The question is at which share of Ag replaced by Cu the volume per atom of Ag (hcp) reaches 16.854 Å³, within 0.300 Å³. Calculations with EAM in LAMMPS 22 Jul 2025 answer it. Runs could be performed at 0, 25, 50, 87.5 and 100 % and at no other settings.

At 87.5 %, the first run yields 12.602 Å³. The value is too low, but one run cannot show the direction. A second run at 50 % gives 14.648 Å³.

Drawn through the last two runs, a straight line meets the target at about 10 %. The next run is at 0 %, the nearest setting, and gives 16.997 Å³. This is close enough to the target, and three runs suffice.

In order of execution, the runs are as follows.

| share replaced (%) | volume per atom (Å³) |
|---|---|
| 87.5 | 12.602 |
| 50 | 14.648 |
| 0 | 16.997 |